## What biaxial strain in the (0001) plane brings GeSn4Se5S5 (P3m1) to the wanted volume per atom

At which biaxial strain in the (0001) plane does the volume per atom of GeSn4Se5S5 (P3m1) reach 22.539 Å³, within 0.050 Å³? Calculations with PET-OMat-S+D3(BJ) in UPET answer this. We are restricted to runs at -4.5, -3, -1.5 and 0 %.

The search begins with a run at 0 %, which gives 23.478 Å³. It is known that stretching a crystal usually gives it more volume. Since the value so far is too high, this points the search toward -3 %, and that setting gives 22.917 Å³. From a straight line through the two latest points, the target should be near -5.0 %. At -4.5 %, the nearest possible setting, we get 22.519 Å³. This is within the tolerance of the target, so the search ends here.